Here is how I searched 9 films that contain lead for an ionisation energy of 4.527 eV, to within 0.030 eV. Each candidate was calculated separately with r2SCAN+rVV10 in VASP. The structures themselves come from an earlier relaxation with PBEsol.

Here is the band gap for each candidate, taken from earlier calculations:

```json
[
  {"candidate": "Pb4Se3S(110)", "crystal structure": "P4/mmm", "film": "15.1 Å", "band gap (eV)": 0.869},
  {"candidate": "Sn2PbS3(11-20)", "crystal structure": "P-3m1", "film": "8.2 Å", "band gap (eV)": 1.075},
  {"candidate": "Pb4TeSe2S(100)", "crystal structure": "I4/mmm", "film": "6.2 Å", "band gap (eV)": 1.313},
  {"candidate": "BaSn2PbS4(010)", "crystal structure": "–", "film": "12 Å, Pb at the surface", "band gap (eV)": 2.064},
  {"candidate": "SnPbTeS(11-20)", "crystal structure": "R3m", "film": "4.3 Å", "band gap (eV)": 1.421},
  {"candidate": "PbGeO3(001)", "crystal structure": "C2/m", "film": "20.1 Å", "band gap (eV)": 1.499},
  {"candidate": "Pb5Te4Se(11-20)", "crystal structure": "R-3m", "film": "4.5 Å", "band gap (eV)": 1.346},
  {"candidate": "PbSnS2(100)", "crystal structure": "C2/m", "film": "20.6 Å", "band gap (eV)": 0.601},
  {"candidate": "PbS(001)", "crystal structure": "rock salt", "film": "17.7 Å", "band gap (eV)": 1.238}
]
```

From what we already know about films that contain lead, a higher ionisation energy usually comes with a larger band gap. That guided the next pick.

For Pb5Te4Se(11-20), my first calculation, I got 4.853 eV. Too high. Next I took Sn2PbS3(11-20), whose band gap is smaller (1.075 eV), and got 4.592 eV. Joining the last two results with a straight line, I expected the target at a band gap of roughly 1.008 eV. So I took Pb4Se3S(110) (0.869 eV) and got 4.515 eV. So this one fits, and I did not need to look further.